We are looking among 12 crystals that contain bismuth for one with a minimum direct gap of 1.34 eV, give or take 0.10 eV. Each candidate is calculated separately with LDA (VWN) in FLEUR MaX-R8.1. Structure relaxation was done first, with PBEsol, and the values here build on those structures.

This table gives the known mean atomic mass for every candidate.

| candidate | structure | mean atomic mass (u) |
|---|---|---|
| Ba2BiSbO6 | R-3 | 70.1 |
| CaMg2Bi2 | P-3m1 | 101.3 |
| Cs3Bi | Fm-3m | 151.9 |
| RbBiSe2 | R-3m | 113.1 |
| Ba4NaBi3O | I4/mcm | 135.0 |
| ScBiO3 | R3c | 60.4 |
| Sc2BiIO4 | P4/mmm | 61.2 |
| GaBiO3 | P6_3/mmc | 65.3 |
| Ba2BiAsO6 | Fm-3m | 65.5 |
| CsBiS2 | R-3m | 101.5 |
| Cs2LiBiBr6 | Fm-3m | 96.1 |
| NaBiS2 | I4_1/amd | 74.0 |

In earlier results for crystals that contain bismuth, the minimum direct gap was mostly smaller where the mean atomic mass was higher. This tells us which candidate to try next.

Starting with ScBiO3, we get 3.16 eV.

Since that is too high, we choose RbBiSe2, with a higher mean atomic mass of 113.1 u, and obtain 1.37 eV.

So this crystal is the one we were looking for.